A shear modulus of 73.92 GPa, to within 1.00 GPa, is sought among 10 crystals of space group Pmm2 that contain oxygen. One candidate at a time is calculated with SevenNet-l3i5 in SevenNet.

The table below lists the candidates together with their mean nearest-neighbour distance, as obtained in earlier calculations.

```
candidate   mean nearest-neighbour distance (Å)
BaCaZr2O6                                  2.19
BaSrZr2O6                                  2.24
BaHf2SnO6                                  2.17
Ba2SrZr3O9                                 2.26
SrZr2SnO6                                  2.14
BaZr2PbO6                                  2.21
BaZr2SnO6                                  2.18
BaSn2PbO6                                  2.21
SrHfTiPbO6                                 2.08
NaYZr2O6                                   2.09
```

For crystals of space group Pmm2 that contain oxygen, a higher shear modulus has mostly been found together with a larger mean nearest-neighbour distance in earlier results, and candidates are chosen on this basis.

Starting with BaHf2SnO6, the result is 43.55 GPa.

Since the result is too low, a larger mean nearest-neighbour distance is required. The candidate Ba2SrZr3O9 (2.26 Å) gives 79.25 GPa.

A straight line through the last two results puts the target at a mean nearest-neighbour distance of about 2.25 Å. Of the candidates left, BaSrZr2O6 comes nearest, at 2.24 Å. It gives 73.61 GPa.

This crystal is accordingly taken as the one that was looked for, and no further crystals are examined.